## Finding the biaxial strain in the (10-10) plane that gives TaMn2 (P6_3/mmc) the density I want

Which biaxial strain in the (10-10) plane brings the density of TaMn2 (P6_3/mmc) to 12.94 g/cm³, within 0.02 g/cm³, can be answered with PBEsol calculations in VASP, and that is what was done here. Keep in mind that the available settings are limited to -3, -2, -1 and 0 %.

At 0 %, the first result is 12.70 g/cm³. Because stretching a crystal usually lowers its density, a result that is too low points toward -1 %. Running that setting gives 12.82 g/cm³. Drawing a straight line through the two most recent points puts the target near -2.0 %, so the next run is at -2 %, the closest setting available, and it yields 12.94 g/cm³. This is close enough to the target of 12.94 g/cm³, and the search ends after three runs.

The table below lists every run from the steps above, in the order they were carried out.

| strain (%) | density (g/cm³) |
|---|---|
| 0 | 12.70 |
| -1 | 12.82 |
| -2 | 12.94 |